Adjusting the biaxial strain in the (001) plane to reach a set minimum direct gap in Cs2SnPbI6 (P4/m)

Using PBEsol in VASP 6.6.1, we determined the biaxial strain in the (001) plane required for the minimum direct gap of Cs2SnPbI6 (P4/m) to equal 0.65 eV within 0.01 eV. Runs are available at -3.6, -2.4, -1.2 and 0 % and at no other settings.

The first run was performed at 0 % and gave 0.74 eV. An extreme setting was used for the first run, and its value exceeded the target. The remaining candidates therefore all lay to one side of it. Moving to -2.4 % gave 0.56 eV. From a linear estimate through the last two runs, the target should be reached at roughly -1.2 %. At -1.2 %, the closest accessible setting, the value was 0.65 eV. The result is within the tolerance, and no further runs were needed. In total the search took three runs.

All of the runs discussed so far are collected in the following table, in the sequence in which they were performed.

| strain (%) | minimum direct gap (eV) |
|---|---|
| 0 | 0.74 |
| -2.4 | 0.56 |
| -1.2 | 0.65 |